Suppose we need GaInTeSe (single layer) with a mean nearest-neighbour distance of 2.6478 Å, within 0.0020 Å. Which biaxial strain in its plane achieves this? Calculations with PET-MAD-S 1.6 in UPET will tell. Calculations are available only at the following settings: -1.2, 0, +1.2 and +2.4 %.

To start, we try 0 %, which gives 2.6360 Å.

Physics tells us that stretching a crystal usually moves its atoms apart. With the current value too low, the search moves to +2.4 %, which gives 2.6586 Å.

Next, a straight line through the two latest points suggests about +1.3 %. The nearest available choice, +1.2 %, yields 2.6473 Å.

With this result inside the tolerance, the search ends after three runs.